The question is which of 12 films that contain rhodium has a density of states near the Fermi level of 1.54 states/eV per atom, within 0.05 states/eV per atom. I calculated the density of states near the Fermi level for one candidate at a time, with PBEsol in VASP. The mean nearest-neighbour distance of every candidate is already known from earlier calculations. I have listed them below.

```
candidate,crystal structure,film,mean nearest-neighbour distance (Å)
RhIr3(100),I4/mmm,7.6 Å,2.628
MnRh2Re(110),–,"8 Å, Re at the surface",2.576
Rh7Si2Pb5(10-10),–,"11 Å, Si at the surface",2.539
Al4CuRh(001),–,"13 Å, Rh at the surface",2.543
Al4CoRh2Ru(110),P4mm,6.2 Å,2.499
RhPb(10-10),P6/mmm,11.4 Å,2.730
MnFeRh2(110),–,"8 Å, Fe at the surface",2.532
PtRhO4(010),Cmmm,9.6 Å,1.956
PtRh(110),P4/mmm,7.7 Å,2.672
TiMnRh2(110),–,"8 Å, Ti at the surface",2.569
Al9Rh2(001),P2_1/c,13.0 Å,2.490
Pd2Rh3(0001),–,"11 Å, Pd at the surface",2.664
```

For films that contain rhodium, earlier results link the two properties. Those with a larger mean nearest-neighbour distance mostly have a higher density of states near the Fermi level. I picked candidates on that basis.

The first candidate is MnFeRh2(110). Its density of states near the Fermi level comes out as 1.09 states/eV per atom. That is too low. So the next candidate has a larger mean nearest-neighbour distance: PtRh(110), at 2.672 Å. It gives 1.61 states/eV per atom. A straight line through the last two points suggests a mean nearest-neighbour distance of about 2.653 Å. So I took Pd2Rh3(0001), at 2.664 Å, the closest remaining match. That gives 1.93 states/eV per atom. With Pd2Rh3(0001), the rule of thumb failed. Other factors besides mean nearest-neighbour distance matter here. Since the result exceeds the target, the next candidate should have a smaller mean nearest-neighbour distance. Rh7Si2Pb5(10-10), at 2.539 Å, is selected and yields 0.58 states/eV per atom. The last two results, on a straight line, reach the target at a mean nearest-neighbour distance near 2.628 Å. Among the candidates left, RhIr3(100) is nearest with 2.628 Å. It comes out at 1.57 states/eV per atom. So this is the crystal that meets 1.54 states/eV per atom.